Among 11 crystals that contain sulfur, a crystal with a density of 4.266 g/cm³ is sought, with a tolerance of 0.200 g/cm³. Each candidate is calculated in turn, using SevenNet-l3i5 in SevenNet 0.13.0.

For all candidates, the mean atomic mass is known in advance. It is listed in the following table.

| candidate | structure | mean atomic mass (u) |
|---|---|---|
| LaCeTa2S2 | P4mm | 117.5 |
| BaS | NiAs type | 84.7 |
| Zn2Hg2Te3S | Pmm2 | 118.3 |
| Na2OsS4 | P-62m | 52.1 |
| Na3AsS4 | P-42_1c | 34.0 |
| CaSO4 | I4_1/a | 22.7 |
| ScCuS2 | P3m1 | 43.2 |
| Sn4Se5S3 | Cm | 80.5 |
| ZnCd2SeS2 | P3m1 | 72.2 |
| Pb4TeSe2S | P2_1/m | 143.3 |
| EuPbS2 | R-3m | 105.8 |

Earlier results for crystals that contain sulfur point to a relation between mean atomic mass and density. A higher mean atomic mass mostly comes with a higher density. The search is guided by this relation.

The search starts with LaCeTa2S2, which gives 8.143 g/cm³.

The result is above the target. The next candidate, ScCuS2, has a lower mean atomic mass of 43.2 u and gives 3.913 g/cm³.

A straight line through the last two results puts the target at a mean atomic mass of about 49.4 u. Of the crystals left, Na2OsS4 comes nearest (52.1 u) and gives 4.202 g/cm³.

With this result, the target of 4.266 g/cm³ is met within the tolerance. The crystal sought has thus been found.